Share of Mo replaced by V as a control on the mean nearest-neighbour distance of Mo (bcc)

We sought the share of Mo replaced by V at which the mean nearest-neighbour distance of Mo (bcc) reached 2.67 Å to within 0.01 Å, using PBEsol calculations in Quantum ESPRESSO. Runs were possible only at 0, 25, 50, 75 and 100 %.

Starting at 75 %, we obtained 2.60 Å.

The result fell short of the target. To find the direction, a second run followed at 100 %, which gave 2.56 Å.

A linear estimate from the last two runs put the target near 31 %, so we ran at 25 %, the closest setting available. It gave 2.67 Å.

This was within the tolerance, and the search ended after three runs.